Question: which biaxial strain in the (0001) plane brings the density of K5CuSe3 (P-62m) to 2.63 g/cm³, within 0.01 g/cm³? Method: PBEsol in VASP 6.6.1. No setting other than -1.5, -0.75, 0, +0.75 and +1.5 % is open for a run.

The first calculation is done at +0.75 %. It gives 2.60 g/cm³. A value that is too low calls for a change of setting. It is known that stretching a crystal usually lowers its density. This points to 0 %. With 0 %, the value is 2.63 g/cm³. That is within the allowed distance from 2.63 g/cm³. The search is complete.